Using MACE with MACE-MPA-0, several runs were made to find the share of Ge replaced by Si at which Ge (diamond) has a lattice parameter a of 5.58 Å, allowing a difference of 0.01 Å. No settings other than 0, 25, 50, 75 and 100 % can be used in the calculations.

The value at 75 %, the first setting tried, is 5.52 Å. Because the result is too low and the direction is not yet known, a second run is made at 100 %. This gives 5.47 Å. The last two results suggest, using a straight line, that the target lies at about 45 %. The run at 50 %, the nearest available setting, gives 5.58 Å. This result is close enough to the target of 5.58 Å, and the search stops after three runs.